Which of the crystals that contain indium has the wanted maximum atomic spin moment

This entry searches 14 crystals that contain indium for a maximum atomic spin moment of 2.97 μB, within 0.20 μB. Each candidate is calculated in turn with PBE+U in VASP. The volumes per atom of the candidates come from earlier calculations. They are as follows.

```
candidate             volume per atom (Å³)
Eu2In3Au (Cmcm)                       28.3
CrInF5 (Cmcm)                         15.8
Ba2EuInP3 (Pnma)                      30.7
Gd4ZrAl9In6 (R-3m)                    21.6
In3FeO6 (Pc)                          12.6
VInCu2F7 (Imma)                       14.3
EuIn2Ni9 (P4/mbm)                     14.0
K2V2In2O7 (P1)                        14.5
GaIn2Co3O9 (Cmcm)                     11.4
RbInCoF6 (Imma)                       17.9
Gd7In6Ni5Ge3 (P-6)                    21.5
Ga2InFe3O9 (Cmcm)                     11.3
V4AlInO8 (C2/m)                       11.4
InFeHg4O7 (P6_3/mmc)                  15.8
```

Earlier results for crystals that contain indium show that a larger volume per atom mostly goes with a larger maximum atomic spin moment. This guides the choice of candidates. The first run is for InFeHg4O7. Its maximum atomic spin moment is 4.29 μB. Above the target. The search turns to GaIn2Co3O9, whose volume per atom is 11.4 Å³, a smaller value. Its result is 2.97 μB. That is close enough to 2.97 μB. This crystal is the one looked for.